### Setting the transverse strain of Cu3SbS4 (I-42m) through the strain along [100] under uniaxial stress

The transverse strain of Cu3SbS4 (I-42m) should reach 0.4 %, within 0.1 %. The strain along [100] under uniaxial stress needed for this is found from SevenNet-l3i5 calculations in SevenNet. Calculations are available only at the following settings: -2, -1, +1 and +2 %.

The run at -2 % comes first and gives 0.9 %. The value so far is too high. Since a crystal that is stretched in one direction usually shrinks across it, the next run uses +1 %, which gives -0.4 %. The last two runs, joined by a straight line, meet the target at about -0.8 %. The run at -1 %, the nearest available, gives 0.4 %. With this value inside the tolerance, the search is complete after three runs.

The runs appear in the table below in the order in which they were carried out.

| strain (%) | transverse strain (%) |
|---|---|
| -2 | 0.9 |
| 1 | -0.4 |
| -1 | 0.4 |